# Matching a set minimum direct gap among crystals of three elements

Target: a minimum direct gap of 1.3 eV, within 0.1 eV, among 8 crystals of three elements. Calculations run one candidate at a time, with G0W0@LDA in ABINIT. Structures were relaxed beforehand with PBE+D3(BJ). The mean atomic mass is already known for every candidate and is listed below.

| candidate | structure | mean atomic mass (u) |
|---|---|---|
| BiBrO | P4/nmm | 101.63 |
| HfPtS4 | P2/m | 83.64 |
| Mo2TeSe3 | P3m1 | 92.74 |
| HfSnS4 | P3m1 | 70.91 |
| CaH2O2 | P-3m1 | 14.82 |
| GaInS2 | R3m | 62.17 |
| ZrPI | P3m1 | 83.03 |
| WMoTe4 | P-6m2 | 131.70 |

Among crystals of three elements, a higher mean atomic mass has mostly gone with a smaller minimum direct gap in earlier results, so that guides which candidate to try.

A first calculation for HfSnS4 gives 2.7 eV.

The value lies above the target. A higher mean atomic mass is called for, and Mo2TeSe3, at 92.74 u, gives 1.5 eV.

Following a straight line through the last two results, a mean atomic mass of about 96.38 u should fit. BiBrO, with 101.63 u, is the nearest remaining and gives 3.7 eV.

The result for BiBrO moved away from the target, against the rule of thumb, so the mean atomic mass is not all that counts. The search goes on. Since the value is too high, WMoTe4 is tried next for its higher mean atomic mass of 131.70 u. It gives 1.3 eV.

That meets the target of 1.3 eV: WMoTe4 gives 1.3 eV.